A sequence of runs with r2SCAN in VASP 6.6.1 is carried out to identify the pressure at which the lattice parameter c of Ge2Sn2TeSe3 (P4/mmm) equals 5.952 Å within 0.004 Å. The settings considered here are restricted to 0, 0.5, 1 and 2 GPa.

Starting at 0 GPa, the calculation gives 5.972 Å.

It is known that pressure usually shortens the lattice parameters. With the current value too high, the calculation was therefore repeated at 0.5 GPa, which yielded 5.954 Å.

The result is therefore sufficiently close to the target of 5.952 Å, and no further runs were needed.